**Band gap of AlGaIn2O6 (P-6m2) as a function of pressure**

The pressure is varied until the calculated band gap of AlGaIn2O6 (P-6m2) comes within 0.020 eV of 3.533 eV. All runs use HSE06@PBE in GPAW. The crystal structures were relaxed beforehand with PBE, a different method from the one used for these values. The setting can take only the values 0, 3, 6 and 9 GPa, and no others are available for calculation.

The initial run is made at 0 GPa and gives 3.151 eV. The value from the first run was too low, and that run already used an extreme setting. So the search can only go one way. 3 GPa comes next and gives 3.288 eV. A straight line through the last two runs reaches the target at about 8.4 GPa. The nearest available setting, 9 GPa, gives 3.540 eV. This satisfies the tolerance. In total the search comprised three runs.